### Screening crystals that contain sulfur by minimum direct gap

The goal is a minimum direct gap of 0.729 eV, within 0.070 eV. There are 11 crystals that contain sulfur to choose from, and each is calculated with PBEsol in GPAW only when needed. The crystal structures were relaxed beforehand with r2SCAN, a different method from the one used for these values.

Below, the known mean atomic mass of each candidate is listed:

```
candidate	structure	mean atomic mass (u)
MgCd3S4	I-42m	61
Pb4TeSe2S	C2/m	143
Ge2Se3S	C2	69
Zn3CdTe2S2	Cmm2	78
TaCu3Se2S2	Cmm2	74
BaZrS3	Pnma	65
Pb3Te2S	I4/mmm	151
CsCSN	Pnma	48
InTlS2	I4/mcm	96
TeSO6	R-3	32
ZnS	NiAs type	49
```

To pick the next candidate, we use a trend seen in earlier results for crystals that contain sulfur: a higher mean atomic mass mostly comes with a smaller minimum direct gap.

Starting with ZnS, the result is 1.584 eV. Too high. A higher mean atomic mass is needed, so Zn3CdTe2S2 (78 u) is next, giving 0.664 eV. This crystal matches the target of 0.729 eV within the tolerance, so it is the one we were looking for.